We want the volume per atom of In3As2P (Pmm2) at 27.82 Å³, within 0.03 Å³, and need the biaxial strain in the (001) plane that gets us there. Method: GFN1-xTB, program: tblite. The available settings are limited to -2, -1, 0, +1 and +2 %, and the answer must be sought among these.

Starting point 0 %, result 27.52 Å³.
The value so far is too low. Since stretching a crystal usually gives it more volume, the next run uses +1 %, which gives 27.68 Å³.
From a straight line through the two latest results, the target should be near +1.9 %. At +2 %, the closest option, the result is 27.82 Å³.
Close enough to 27.82 Å³, so we're done.